For WMoTe4 (P-6m2), which biaxial strain in the (0001) plane brings the minimum direct gap to 0.932 eV, within 0.010 eV? Each trial is an LDA calculation in PySCF 2.15.1. The geometries come from an earlier relaxation with rev-vdW-DF2, not from the method used for the values. The available settings are -1.6, -0.8, 0, +0.8 and +1.6 %. There are no runs at any other setting.

The first run is at -1.6 % and gives 1.000 eV. Too high at an extreme setting means the search can only move one way. The next run uses -0.8 % and returns 0.932 eV. That meets the target of 0.932 eV within the tolerance, which ends the search.